The question here is the share of Se replaced by Sb at which the lattice parameter a of ZrSe2 (CdI2 type) comes to 3.7243 Å, within 0.0030 Å. It is answered by calculations with PBE+D3(BJ) in GPAW 26.7.0. Calculations can be done at 0, 5.56, 12.5 and 25 % and at no other setting.

The first value, obtained at 25 %, is 3.6339 Å.

A value that is too low at the outermost setting leaves a single direction open. The search therefore continues with 5.56 % and obtains 3.7247 Å. This is within the tolerance, and the search ends.